Let's find a crystal among 13 crystals that contain bromine whose width of the top valence band is 0.6 eV, within 0.1 eV. We run the unnamed code with PBEsol on one candidate at a time. Earlier calculations give us the volume per atom of every candidate, as listed here:

```json
[
  {"candidate": "LaBr3", "structure": "ReO3 type", "volume per atom (Å³)": 48.85},
  {"candidate": "SnBr2", "structure": "fluorite", "volume per atom (Å³)": 30.82},
  {"candidate": "MgBr2", "structure": "CdI2 type", "volume per atom (Å³)": 27.81},
  {"candidate": "CsBr", "structure": "zinc blende", "volume per atom (Å³)": 64.41},
  {"candidate": "Rb2LiTlBr6", "structure": "Fm-3m", "volume per atom (Å³)": 31.61},
  {"candidate": "Cs2AgBiBr6", "structure": "Fm-3m", "volume per atom (Å³)": 35.00},
  {"candidate": "CsPbBr3", "structure": "cubic perovskite", "volume per atom (Å³)": 40.50},
  {"candidate": "RbBr", "structure": "rock salt", "volume per atom (Å³)": 40.06},
  {"candidate": "CsBr", "structure": "CsCl type", "volume per atom (Å³)": 38.17},
  {"candidate": "TlBr", "structure": "zinc blende", "volume per atom (Å³)": 48.84},
  {"candidate": "TlBr", "structure": "CsCl type", "volume per atom (Å³)": 29.99},
  {"candidate": "KBr", "structure": "rock salt", "volume per atom (Å³)": 35.11},
  {"candidate": "RbBr", "structure": "zinc blende", "volume per atom (Å³)": 55.74}
]
```

We can use a trend from earlier results: among crystals that contain bromine, when the volume per atom goes up, the width of the top valence band mostly goes down. So when the width of the top valence band should be smaller, we pick a candidate whose volume per atom is larger.

1. Starting with CsBr (zinc blende), the width of the top valence band is 0.2 eV.
2. This is below the target. The next crystal is RbBr (zinc blende), whose volume per atom of 55.74 Å³ is smaller. It gives 0.1 eV.
3. RbBr (zinc blende) doesn't follow the rule of thumb, since its result lies further from the target. So there is more to it than the volume per atom. As the result falls short of the target, TlBr (zinc blende), with a smaller volume per atom of 48.84 Å³, is calculated next and gives 1.4 eV.
4. A straight line through the last two results puts the target at a volume per atom of about 53.09 Å³. Of the crystals left, LaBr3 comes closest with 48.85 Å³, and it gives 0.6 eV.

This is the crystal we were looking for, so the search ends here.